Which of 9 crystals that contain indium has a minimum direct gap of 0.228 eV, within 0.050 eV? The minimum direct gap is calculated with r2SCAN+rVV10 in VASP 6.6.1, one candidate at a time. Relaxation of the structures was done separately, with LDA, before the present calculations.

For all candidates, the mean atomic mass is known in advance. The values are as follows.

```
candidate      structure  mean atomic mass (u)
AlIn6Sb3As4         Imm2                  98.6
Al2In2As3P           R3m                  67.4
Sc7InN8             Cmmm                  33.8
GaIn3As4           P-43m                  89.2
In4AsP3             Amm2                  78.4
Y3AlGaIn3N8           Cm                  51.2
InAs         zinc blende                  94.9
In3SbAsP            Imm2                  95.4
GaIn3P4            P-43m                  67.3
```

In earlier results for crystals that contain indium, the mean atomic mass and the minimum direct gap mostly move in opposite directions: a higher mean atomic mass comes with a smaller minimum direct gap. The search uses this.

1. Starting with Al2In2As3P, the result is 1.355 eV.
2. The result exceeds the target. The next candidate should have a higher mean atomic mass, and AlIn6Sb3As4, at 98.6 u, is chosen. It yields 0.218 eV.

This crystal is the one sought, and the search ends.